At which biaxial strain in the (001) plane does the density of Y2Zr2O7 (Fd-3m) come to 5.53 g/cm³, within 0.01 g/cm³? The search answers this with PBEsol calculations in the unnamed plane-wave code. Calculations are available only at -2.4, -1.6, -0.8 and 0 %.

Run 1 is at −2.4 % and gives 5.71 g/cm³.

A result that is too high calls for a change of setting. The change is chosen because stretching a crystal usually lowers its density. −1.6 % is taken next. It yields 5.65 g/cm³.

A linear estimate gives about 0.00 %. The run is made at 0 %, as close as the settings allow. The result is 5.53 g/cm³.

The result matches the target of 5.53 g/cm³ within the tolerance. No further run is needed.